## How the biaxial strain in the (0001) plane can be chosen to give GaBAsP (R3m) a set volume per atom

Our aim is to find the biaxial strain in the (0001) plane at which GaBAsP (R3m) has a volume per atom of 17.52 Å³, within 0.05 Å³. To this end we carry out a series of HSE06 calculations in VASP 6.6.1. We should keep in mind that runs are possible only at -1.2, 0, +1.2 and +2.4 %.

At +1.2 %, the first calculation gives a value of 17.21 Å³. We know that stretching a crystal usually gives it more volume. With the current value too low, this points us toward +2.4 %, and the run there gives 17.55 Å³. This meets the target of 17.52 Å³ within the tolerance, which brings the search to an end. Between the runs, interpolation puts the point of exactly 17.52 Å³ near +2.29 %.